Calculations with PBE in VASP 6.6.1 are used to find the pressure at which the c-axis Drude plasma energy of WC (WC type) matches 3.159 eV, with a tolerance of 0.006 eV. Runs were possible at 0, 4, 8 and 12 GPa only, and the discussion below is confined to these settings.

The first calculation, at 4 GPa, gives 3.118 eV. As the value falls short of the target and the direction of change is not yet known, a second run is carried out at 12 GPa. It gives 3.200 eV. Linear estimation from the two latest runs suggests a setting of about 8.0 GPa. The nearest available choice, 8 GPa, is calculated next and yields 3.158 eV. This lies within the tolerance, and the search therefore ends after three runs.